The task is to pick, from 11 crystals that contain manganese, the one whose mean nearest-neighbour distance is 2.758 Å within 0.020 Å. We work through the candidates one by one, using MACE-MPA-0 in MACE. Each candidate's mean atomic mass is known in advance and appears in the table.

| candidate | structure | mean atomic mass (u) |
|---|---|---|
| Mn3MoGe4 | R3 | 68.9 |
| MnNiB2P2 | Pm | 32.9 |
| Mn6PtIr | P-6m2 | 89.6 |
| MnS | NiAs type | 43.5 |
| MnCdGeO4 | Imma | 43.4 |
| Mn3Zn2Cr3C2 | P4mm | 47.6 |
| Mn2Au3Rh3 | P-4m2 | 126.2 |
| MnFePd | I4mm | 72.4 |
| MnFeCo2 | Imm2 | 57.2 |
| MnCuP | P-62m | 49.8 |
| Mn2Co3Pd3 | P-4m2 | 75.7 |

Earlier results tell us something helpful about crystals that contain manganese: those with a higher mean atomic mass mostly have a larger mean nearest-neighbour distance. We let this guide the search. First up is Mn3MoGe4, for which we obtain 2.454 Å. Since the value falls short, we look for a higher mean atomic mass. Mn6PtIr has 89.6 u, and its result is 2.494 Å. To bring the value up toward the target, we try Mn2Au3Rh3, with a higher mean atomic mass of 126.2 u. The result is 2.768 Å. This crystal matches the target closely enough, and the search is complete.